Control of density in GaH3NF3 (Aem2) by biaxial strain in the (010) plane

For GaH3NF3 (Aem2), the biaxial strain in the (010) plane is varied until the calculated density equals 3.30 g/cm³ within 0.01 g/cm³. All runs use r2SCAN in VASP. Only the following settings can be evaluated: 0, +0.75, +1.5 and +2.25 %.

The starting point is 0 %. The result there is 3.34 g/cm³.

With the result too high, the next setting is chosen on the side indicated by physics: stretching a crystal usually lowers its density. The run at +0.75 % returns 3.30 g/cm³.

This is within the tolerance of the target, and the search ends.